**Search over pressure for a chosen mean nearest-neighbour distance of Ba2LaRuO6 (R-3)**

The target was a mean nearest-neighbour distance of 2.158 Å for Ba2LaRuO6 (R-3), within 0.002 Å, reached by varying the pressure. The calculations used PBE in VASP 6.6.1. Runs were possible only at 0, 2.5, 5 and 10 GPa.

The first run, at 10 GPa, gave 2.136 Å. The value so far was too low. Since pressure usually brings the atoms closer together, the next run used 2.5 GPa, which gave 2.171 Å. The last two results, joined by a straight line, pointed to about 5.3 GPa. The nearest setting was 5 GPa, which gave 2.158 Å. As this lay within the tolerance, the search stopped here, having used three runs.